### Mean nearest-neighbour distance across crystals of two elements: a search for a target value

We search among 15 crystals of two elements for one with a mean nearest-neighbour distance of 2.687 Å within 0.040 Å, computing one candidate at a time with TPSS in VASP.

The following table gives the known mean atomic mass of each candidate:

| candidate | structure | mean atomic mass (u) |
|---|---|---|
| LaSi2 | I4_1/amd | 65.03 |
| WAs | I4_1md | 129.38 |
| ZrTa | P4/mmm | 136.09 |
| PbTe | rock salt | 167.40 |
| SiSn3 | R3m | 96.05 |
| AlPt | CsCl type | 111.03 |
| VN | wurtzite | 32.47 |
| SiC3 | R3m | 16.03 |
| Ni3S2 | R32 | 48.04 |
| Si3Sn | P3m1 | 50.74 |
| Si5Sn | P3m1 | 43.19 |
| SnC3 | P-4m2 | 38.69 |
| Si3C | P3m1 | 24.07 |
| SiSe2 | C222_1 | 62.01 |
| NiIr5 | P-6m2 | 169.97 |

Earlier results for crystals of two elements show that those with a higher mean atomic mass mostly have a larger mean nearest-neighbour distance. This guides the choice of the next candidate. For Si3C, the first candidate, we obtain a mean nearest-neighbour distance of 2.027 Å. Too low. Next comes SiSn3, with a higher mean atomic mass of 96.05 u. We obtain 2.685 Å. This crystal is the one the search looks for, and the search ends after two runs.